Finding the pressure that gives WSiO5 (I4mm) a chosen density

The question is which pressure gives WSiO5 (I4mm) a density of 5.3 g/cm³, with a tolerance of 0.1 g/cm³. Runs with PBEsol in SIESTA 5.4.2 settle it. The setting must come from the list 0, 5, 10, 15 and 20 GPa, as these are the only values at which a run is possible.

We begin at 0 GPa and obtain 4.7 g/cm³. So far the value is too low. Given that pressure raises the density, the search turns to 5 GPa, where the calculation yields 4.8 g/cm³. We continue in the same direction, since the last step does not go far enough, and run at 10 GPa. This gives 5.0 g/cm³. The direction is correct, yet the step falls short. The next run, at 15 GPa, lies further on and yields 5.1 g/cm³. From a linear estimate through the last two points, the target lies at about 25.0 GPa. At 20 GPa, the closest available setting, the calculation gives 5.3 g/cm³. After five runs, the setting 20 GPa yields 5.3 g/cm³ and so meets the target.

The table that follows records each of these runs, arranged in the order in which they took place.

| pressure (GPa) | density (g/cm³) |
|---|---|
| 0 | 4.7 |
| 5 | 4.8 |
| 10 | 5.0 |
| 15 | 5.1 |
| 20 | 5.3 |